# Locating, among crystals that contain germanium, a crystal of given formation energy

The question here is which of 10 crystals that contain germanium has a formation energy of -2.382 eV/atom, to within 0.080 eV/atom. I calculated the formation energy of the candidates one after another with SevenNet-l3i5, using SevenNet. Earlier calculations provide the volume per atom for each of the candidates. These values are collected in the table below.

\begin{tabular}{lr}
\hline
candidate & volume per atom (Å³) \\
\hline
W2MoSi5Ge (Cm) & 13.995 \\
SiGeSnN4 (I2\_12\_12\_1) & 12.194 \\
SiGeO4 (P2\_1) & 15.532 \\
SiGe2PbO8 (Pmmm) & 10.547 \\
TaNb3In2Ge4Sb2 (I4mm) & 19.361 \\
HfGeO4 (R-3m) & 10.204 \\
TaGaGeC (R3m) & 17.229 \\
PdRu3Si2Ge2 (Pm) & 14.770 \\
Ge2SeS (R-3m) & 21.575 \\
HfGeO4 (P-4m2) & 10.841 \\
\hline
\end{tabular}

Within crystals that contain germanium, earlier calculations show that the formation energy mostly rises together with the volume per atom, such that a larger volume per atom means a higher formation energy. The search followed this trend.

The search opened with TaNb3In2Ge4Sb2, which yielded -0.162 eV/atom. With the result too high, I selected HfGeO4 (P-4m2), which has a smaller volume per atom of 10.841 Å³. It yielded -2.338 eV/atom. This matches the target of -2.382 eV/atom within the tolerance, so the search ended here after two runs.